**Finding the number of layers at which GaSe (P-6m2) reaches a target ionisation energy**

We sought the number of layers at which the ionisation energy of GaSe (P-6m2) reaches 5.850 eV, within 0.030 eV, using PBEsol+D3(BJ) calculations in SIESTA 5.4.2. Each structure had been relaxed with PBE+D3(BJ) before the present calculations. Within this study, runs can be made at 1, 2, 3 and 4 layers and at no other setting.

Starting from 4 layers, we obtain 5.186 eV.
3 layers was tried next, because the first run, made at the end of the range of settings, gave a value that was too low and left candidates on one side only. It gave 5.304 eV.
That step was correct in direction but too short. At 1 layer, further on, the result is 5.862 eV.
No further settings were tried, as this value falls within the tolerance. The search thus required three runs.